**Finding a crystal with a given band gap among crystals of space group I-42d that contain nitrogen**

The question is which of 11 crystals of space group I-42d that contain nitrogen has a band gap of 0.847 eV, within 0.100 eV. It is answered by calculating the band gap of the candidates one by one, with PBEsol in GPAW. The volume per atom of each candidate is known from earlier calculations and is listed in the following table.

| candidate | volume per atom (Å³) |
|---|---|
| MgSiN2 | 10.67 |
| NaPN2 | 10.86 |
| GeSnN2 | 14.21 |
| CdGeN2 | 13.04 |
| GeSn2N4 | 12.65 |
| CaTiN2 | 14.05 |
| Si2GeN4 | 10.25 |
| In2AsN | 20.77 |
| CaGeN2 | 13.12 |
| Ge2SiN4 | 10.83 |
| BeSiN2 | 8.42 |

Earlier results for crystals of space group I-42d that contain nitrogen show that those with a larger volume per atom mostly have a smaller band gap. This is used to guide the choice of the next candidate.

1. A value of 4.603 eV is obtained for NaPN2, the first candidate.
2. A larger volume per atom should bring the value down, so In2AsN is chosen, with 20.77 Å³. Its result is 0.000 eV.
3. The value is too low. The next candidate is therefore GeSnN2, whose volume per atom of 14.21 Å³ is smaller, and 0.000 eV is found for it.
4. This result is too low, so a crystal with a smaller volume per atom is chosen next: GeSn2N4, whose volume per atom is 12.65 Å³. It gives 0.760 eV.

This result lies within the tolerance, and the search among the crystals is stopped here after four runs.